For In2SeS (R3m), we look for the strain along [0001] under uniaxial stress at which the density comes to 5.042 g/cm³ within 0.005 g/cm³. All runs use PBE+D3(BJ) and are done in VASP 6.6.1. Runs can be done at -1.5, -0.75, 0, +0.75 and +1.5 %, but not at any setting in between or beyond.

We start at 0 % and get 5.094 g/cm³. Physics helps here: stretching a crystal usually lowers its density. As the current value is too high, we move to +0.75 %. The result is 5.068 g/cm³.

A linear estimate from the last two runs points to about +1.50 %. We use +1.5 %, the nearest setting we can run, and obtain 5.040 g/cm³. That is close enough to the target of 5.042 g/cm³, so the search ends after three runs.